# How to screen sheets that contain tellurium for a target minimum direct gap

Using WC in Quantum ESPRESSO, we will calculate the minimum direct gap of 12 sheets that contain tellurium one by one until we find one at 2.0 eV, allowing a deviation of 0.1 eV. Since the mean nearest-neighbour distance of each candidate was calculated earlier, we can list it right away:

```
candidate  mean nearest-neighbour distance (Å)
ScBiTeSe2                                2.820
ScSbTe2Se                                2.873
BiAsTe2Se                                2.902
MoTe2                                    2.715
GaTe                                     2.547
PtTe2                                    2.691
InBiTe2Se                                2.944
ScAsTeSe2                                2.711
InSbTe2Se                                2.917
Bi2Te3                                   3.081
SbAsTe2Se                                2.873
BiSbTe2Se                                3.001
```

Among sheets that contain tellurium, those with a larger mean nearest-neighbour distance have mostly shown a smaller minimum direct gap in earlier results. That rule guides the choice here.

To start, we calculate BiSbTe2Se and obtain 1.0 eV. This is too low, so a crystal with a smaller mean nearest-neighbour distance is taken next: GaTe, with 2.547 Å. It gives 1.9 eV. This is the crystal we were looking for, so the search is finished.